Among 13 crystals that contain tin, the search is for a crystal with a density of 10.5 g/cm³, within 0.2 g/cm³, and the candidates are taken one by one and calculated with LDA using VASP 6.6.1.

For all candidates the mean atomic mass is known in advance, as the following table shows.

| candidate | structure | mean atomic mass (u) |
|---|---|---|
| HfSnO4 | P2_1/m | 60.2 |
| MgSnO3 | P4mm | 38.2 |
| Co3Ag3Sn2 | R3m | 92.2 |
| ZnGe2SnO7 | C2 | 40.1 |
| Mg2SnPCl3 | P4/mmm | 43.5 |
| CuAuSn2 | Imm2 | 124.5 |
| SiGeSn2N4 | Pmc2_1 | 49.3 |
| SnO2 | P6_222 | 50.2 |
| Si2GeSn | Pmma | 61.9 |
| Li2AgAuSn2 | P-6m2 | 92.7 |
| GeSnTe2 | Fd-3m | 111.6 |
| TiSnPb2O6 | P4/mmm | 67.7 |
| BaZrSnPbO6 | Pmm2 | 65.0 |

Among crystals that contain tin, a higher mean atomic mass has mostly gone together with a higher density in earlier results, which provides a guide for the search.

1. The first candidate is MgSnO3, and its density is calculated to be 4.8 g/cm³.
2. This falls short of the target, and the search therefore turns to a crystal with a higher mean atomic mass, namely GeSnTe2 (111.6 u). Its result is 6.6 g/cm³.
3. With the value too low, the next choice is CuAuSn2, which has a higher mean atomic mass of 124.5 u and gives 10.4 g/cm³.

This is accordingly the crystal that the search set out to find.